The question is at which biaxial strain in the (001) plane the volume per atom of GeSnO4 (P2/c) comes to 10.66 Å³, within 0.03 Å³. The runs use WC in SIESTA. The available settings are -2, -1, 0, +1 and +2 %. No other setting can be run.

First run at 0 %. Result: 10.80 Å³. The value is too high. We know that stretching a crystal usually gives it more volume. So we move to −2 %. The result is 10.54 Å³. A linear estimate from the last two runs gives about −1.1 %. The run is made at −1 %, the nearest setting. Result: 10.67 Å³. The target 10.66 Å³ is met within the tolerance. The search ends here.

All runs described above are given below, in order.

```
strain (%)  volume per atom (Å³)
0                          10.80
−2                         10.54
−1                         10.67
```